For Si2GeSn (P3m1), the strain along [11-20] under uniaxial stress is varied until the volume per atom is 24.052 Å³ within 0.020 Å³. All runs use PBEsol in GPAW 26.7.0. The available settings are limited to -1.6, -0.8, 0, +0.8 and +1.6 %.

First run at -0.8 %: 23.954 Å³.

The current value is too low. It is known that stretching a crystal usually gives it more volume. The next setting is therefore +0.8 %, giving 24.166 Å³.

A straight line through the last two runs reaches the target at about -0.06 %. The nearest available setting, 0 %, gives 24.061 Å³.

The result is within the tolerance, and the search stops.

The runs, in the order in which they were carried out, are as follows.

| strain (%) | volume per atom (Å³) |
|---|---|
| -0.8 | 23.954 |
| 0.8 | 24.166 |
| 0 | 24.061 |